Finding the biaxial strain in the (0001) plane that gives Mg2ZnO3 (P-3m1) a chosen volume per atom

For Mg2ZnO3 (P-3m1), I searched for the biaxial strain in the (0001) plane that gives a volume per atom of 9.97 Å³ within 0.02 Å³, using calculations with PET-OMat-S in UPET 0.3.1. The settings available to me were 0, +1, +2 and +3 %, and no others.

At 0 %, where I began, the value came out as 9.83 Å³. The value so far was too low. Since stretching a crystal usually gives it more volume, I moved to +2 %, which gave 10.13 Å³. From a linear estimate based on the last two runs, the target should be at about +0.9 %. I ran the closest available setting, +1 %, and got 9.98 Å³. Because this result is within the tolerance of the target, I did not need any further runs.